# Which biaxial strain in the (0001) plane gives MgSnO3 (R3m) the wanted strain normal to the plane

The question is at which biaxial strain in the (0001) plane the strain normal to the plane of MgSnO3 (R3m) reaches 2.285 %, within 0.200 %. I answered it with rev-vdW-DF2 calculations in VASP. The setup allows runs at -2, -1, +1 and +2 % and at no other settings.

I started at +1 %, which gives -1.235 %. The value so far is too low. Since a crystal that is stretched in a plane usually gets thinner across it, the next run was -1 %, which gave 1.153 %. A straight line through the last two runs reaches the target at about -1.9 %. The nearest available setting is -2 %, which gives 2.192 %. That is close enough to 2.285 %, so no further runs are needed.